This search looks for the biaxial strain in the (111) plane that gives InP (zinc blende) a density of 4.475 g/cm³, within 0.010 g/cm³. All runs use PW91 in GPAW. Calculations can be done for -1, 0, +1 and +2 % and for no other settings.

Starting point: 0 %. Result: 4.604 g/cm³. Stretching a crystal usually lowers its density. The value so far is too high. So +1 % is tried next. It gives 4.538 g/cm³.

The last two points on a straight line give about +2.0 % for the target. The run goes to +2 %, the nearest option, and gives 4.473 g/cm³. This is within the tolerance. The search ends here.

Below is the full list of runs, kept in the order they were made.

```
strain (%),density (g/cm³)
0,4.604
1,4.538
2,4.473
```